Which of 11 crystals of four elements has a formation energy of -0.65 eV/atom, within 0.06 eV/atom? To answer this, the formation energy is calculated for one candidate at a time with PBEsol in GPAW.

The search is guided by the mean atomic mass, known for all candidates and given below.

```
candidate   structure  mean atomic mass (u)
MgCdTeS          P3m1                 74.09
Sr3ZnFe2O6     P4/mmm                 44.66
Ag5IBrCl3        Imm2                 85.25
HfTiV2N4         P2/m                 48.03
NaPH4O5        P2_1/m                 12.54
LiTa2AgTe6       C2/m                124.23
ZrTiSn2O6      P4/mmm                 47.25
SrCaCd4P4        C2/m                 70.12
SrHfNi4Si4       C2/m                 61.32
HfVCoSi2        I-4m2                 68.91
Cd4Te2SeS          Cm                101.98
```

Earlier results for crystals of four elements show that those with a higher mean atomic mass mostly have a higher formation energy. This trend, which holds for crystals of four elements, guides the choice of candidates.

The first calculation, for LiTa2AgTe6, yields -0.37 eV/atom. Too high, so the search moves to a lower mean atomic mass. Cd4Te2SeS, at 101.98 u, yields -0.46 eV/atom. On a straight line through the two latest results, the target corresponds to a mean atomic mass of about 55.01 u. Among the remaining candidates SrHfNi4Si4 is nearest, with 61.32 u. Its value is -0.67 eV/atom. This is the crystal sought, as its value is close enough to -0.65 eV/atom.